Picking a crystal from crystals of space group R-3 by its transverse speed of sound

Among 10 crystals of space group R-3, we look for one with a transverse speed of sound of 3.889 km/s, to within 0.060 km/s. Calculations use MACE-MPA-0 in MACE 0.3.16, one candidate per run.

The table below gives the known mean atomic mass of every candidate.

| candidate | mean atomic mass (u) |
|---|---|
| YAlO3 | 33 |
| Y2ScAlO6 | 35 |
| MgHfO3 | 50 |
| ScAlBi2O6 | 59 |
| CaY2CrO6 | 37 |
| SnPb3O6 | 84 |
| Na2NbBiO6 | 44 |
| Na2TaNbO6 | 42 |
| Zr8O13 | 45 |
| LiTa2AgO6 | 57 |

Among crystals of space group R-3, a higher mean atomic mass has mostly gone with a lower transverse speed of sound in earlier results, and this guides which candidate we try.

The calculation for Na2TaNbO6, our first candidate, gives a transverse speed of sound of 3.064 km/s. That's too low, so next is a crystal with a lower mean atomic mass: YAlO3, at 33 u. It gives 3.842 km/s. The value is within the tolerance, so the search ends with this crystal after two runs.